For ZrPtS4 (P2/m), the biaxial strain in the (100) plane is varied until the mean nearest-neighbour distance reaches 2.4304 Å within 0.0004 Å. Each run is an LDA calculation in SIESTA. At present, the runs are limited to -3, -2, -1 and 0 %.

The first run, at 0 %, gives 2.4364 Å. So far the result is too high, and stretching a crystal usually moves its atoms apart. This points to -1 % as the next setting. It gives 2.4332 Å.

Drawing a straight line through the last two results puts the target near -1.9 %. The closest setting on offer, -2 %, gives 2.4305 Å. That result is close enough to 2.4304 Å, and the search stops after three runs.